The question is which biaxial strain in the (110) plane brings the band gap of BeTe (zinc blende) to 2.808 eV, within 0.020 eV. Calculations with RPBE in GPAW answer it. The geometries are PBEsol-relaxed. The set of possible settings is limited to 0, +1.2, +2.4 and +3.6 %.

The first run, at 0 %, gives 3.055 eV.

The first setting lay at the edge of the range. The resulting value was too high. The search could only continue in one direction. It continued with +1.2 %. The value there is 2.929 eV.

The linear estimate from the last two runs is about +2.4 %. The closest setting on offer is +2.4 %. The result is 2.813 eV.

The value falls inside the tolerance. The search took three runs in all.

The runs are collected below. They are listed in the order they were carried out.

| strain (%) | band gap (eV) |
|---|---|
| 0 | 3.055 |
| 1.2 | 2.929 |
| 2.4 | 2.813 |